Using rev-vdW-DF2 in Quantum ESPRESSO, runs at several settings of the biaxial strain in the (0001) plane are made until the density of BN (P6_3/mmc) lies within 0.01 g/cm³ of 2.33 g/cm³. Calculations are available only at -1.5, -0.75, 0, +0.75 and +1.5 %.

At 0 %, the first run yields 2.29 g/cm³. It is known that stretching a crystal usually lowers its density. With the value so far too low, the search moves to -0.75 %, which yields 2.33 g/cm³. The result lies within the tolerance, so the search stops here.